## Searching among crystals of space group C2/m for a chosen transverse speed of sound

To find which of 14 crystals of space group C2/m reaches a transverse speed of sound of 2.677 km/s within 0.100 km/s, candidates are calculated in turn with MACE-MPA-0 in MACE 0.3.16. Earlier calculations provide the volume per atom for every candidate. These values are collected in the following table.

```
candidate,volume per atom (Å³)
Zr4Nb2N3,15.19
Nb3Mo4,16.62
Co2Cu2Ag,12.89
Sc3GaN4,11.04
SrCa2Te3,34.51
WSiGe,14.35
AlB5O,8.58
Mg2CuHg3O6,13.80
Ba2Cu2O3,21.94
Sr2HfPbO6,14.54
Y4PIO4,18.71
Ti2Co3Pt2Ir,13.62
Al4SiO8,9.80
Ti5CN4,9.62
```

Previous work on crystals of space group C2/m indicates that a larger volume per atom usually accompanies a lower transverse speed of sound. This relation helps decide which candidate to try next. The search starts with Al4SiO8. Its calculated transverse speed of sound is 5.584 km/s. The result lies above the target, so the next choice is Ba2Cu2O3, with a larger volume per atom of 21.94 Å³. This gives 1.788 km/s. A straight line through the last two results puts the target at a volume per atom of about 19.10 Å³. Of the crystals left, Y4PIO4 comes nearest (18.71 Å³), and it gives 2.656 km/s. This is the crystal the search was looking for, so no further candidates need to be checked.